# On the share of P replaced by N required for a given lattice parameter a of GaP (wurtzite)

At what share of P replaced by N does the lattice parameter a of GaP (wurtzite) reach 3.778 Å, to within 0.030 Å? This question is addressed here by calculations with PBE in VASP 6.6.1. The set of settings at which calculations were possible is limited to 0, 16.7, 66.7, 83.3 and 100 %.

At 83.3 %, the initial run yields 3.331 Å. This falls below the target. A second calculation, at 16.7 %, is needed to determine the direction of change, and it gives 3.767 Å. The result is therefore within the tolerance, and the search concludes.